For AlFe3 (Fm-3m), we search for the pressure that gives a minimum optical phonon frequency of 226.34 cm⁻¹, within 1.00 cm⁻¹, using PBEsol as implemented in VASP 6.6.1. We compute this quantity only at 0, 2.5, 5 and 10 GPa.

We start at 0 GPa and obtain 214.26 cm⁻¹. The search starts at one end of the range, where the value turns out too low. The remaining settings all lie on one side, and the run with 2.5 GPa returns 220.51 cm⁻¹. The straight line through the two most recent points crosses the target at roughly 4.8 GPa. Running at 5 GPa, as close as the settings allow, gives 226.93 cm⁻¹. This result lies within the tolerance, and the search ends.